**Selecting from crystals that contain silver by density of states near the Fermi level**

Among 14 crystals that contain silver, we seek one with a density of states near the Fermi level of 0.714 states/eV per atom ± 0.030 states/eV per atom, computing candidates in turn with PW91 using VASP 6.6.1. Structures were relaxed beforehand with PBE. For guidance, the mean atomic mass of each candidate is listed:

| candidate | structure | mean atomic mass (u) |
|---|---|---|
| ZnFeNiAg | Pmm2 | 71.95 |
| In2NiCuAg4 | Pmm2 | 97.92 |
| In2Ag | I4/mcm | 112.50 |
| GaCoAgSb | Pmn2_1 | 89.57 |
| AgAu | P4/mmm | 152.42 |
| AlCoAgSb | Pmn2_1 | 78.89 |
| K2CoAgF6 | Fm-3m | 35.90 |
| NiCuAg4Sb2 | Pmm2 | 99.65 |
| AgAu | R-3m | 152.42 |
| In4Ag | I4/mmm | 113.43 |
| AgSe | zinc blende | 93.42 |
| NiCuAg4Ge2 | Pmm2 | 87.37 |
| NiCuAg4Sn2 | Pmm2 | 98.89 |
| InCoAgSb | Pmn2_1 | 100.85 |

For crystals that contain silver, earlier results link a higher mean atomic mass mostly to a lower density of states near the Fermi level. This guides the selection.

The calculation begins with NiCuAg4Ge2 and yields 0.352 states/eV per atom.

The value is too low. ZnFeNiAg, with a lower mean atomic mass (71.95 u), gives 0.844 states/eV per atom.

Joining the last two results by a straight line gives a mean atomic mass of about 76.02 u for the target. AlCoAgSb, with 78.89 u, is nearest and gives 0.552 states/eV per atom.

No untried candidate has a mean atomic mass between 71.95 u and 78.89 u, the interval implied by the results so far and by the rule guiding the search. The search therefore ends without a match. The closest result is 0.844 states/eV per atom, for ZnFeNiAg.